This entry records a search among 10 films with (0001) faces that contain silicon for a work function of 4.22 eV, within 0.04 eV. I run PBE in VASP 6.6.1 for one candidate at a time. Earlier calculations give the following mean nearest-neighbour distance for the candidates:

| candidate | crystal structure | film | mean nearest-neighbour distance (Å) |
|---|---|---|---|
| MoSi2(0001) | P6_222 | 6.6 Å | 2.5249 |
| ZnIr2Si2(0001) | P-3m1 | 11.0 Å | 2.4334 |
| WSi2(0001) | P6_222 | 8.9 Å | 2.4977 |
| Hf5Si4Sn6(0001) | – | 13 Å, Si at the surface | 2.7917 |
| NbSi2(0001) | P6_222 | 4.4 Å | 2.5852 |
| GaMoSi(0001) | P3_212 | 8.8 Å | 2.5667 |
| TaSi2(0001) | P6_422 | 8.8 Å | 2.5942 |
| AlCo2Si2(0001) | P-3m1 | 4.6 Å | 2.3444 |
| Pt2Si3(0001) | P6_3/mmc | 18.1 Å | 2.4593 |
| VSi2(0001) | P6_222 | 6.4 Å | 2.4913 |

Earlier results for films with (0001) faces that contain silicon show that those with a larger mean nearest-neighbour distance mostly have a smaller work function. I use this to guide the choice. My first calculation is for NbSi2(0001). The result is 4.35 eV. That is too high, so I take a crystal with a larger mean nearest-neighbour distance: TaSi2(0001), with 2.5942 Å. It gives 4.23 eV. This crystal meets the target within the tolerance, and I stopped after two runs.